**Share of S replaced by Te as a means to set the volume per atom of Cu3SbS4 (I-42m)**

At which share of S replaced by Te does the volume per atom of Cu3SbS4 (I-42m) reach 26.434 Å³, within 0.500 Å³? We answer this with r2SCAN calculations in VASP. Calculations are available only at 0, 25, 50, 75 and 100 %.

A first calculation at 0 % yields 19.359 Å³.

The opening run at an extreme setting came out too low, which leaves settings on one side only. At 25 %, the value is 21.312 Å³.

A linear estimate from the last two runs points to about 91 %. We run the nearest setting, 100 %, and obtain 27.900 Å³.

Linear estimation puts the target at about 83 %. The nearest setting available is 75 %, giving 25.555 Å³.

Between the adjacent settings 75 % and 100 %, the result crosses the target of 26.434 Å³ without either falling within tolerance. 75 % is closest, with 25.555 Å³. Linear interpolation gives about 84 %.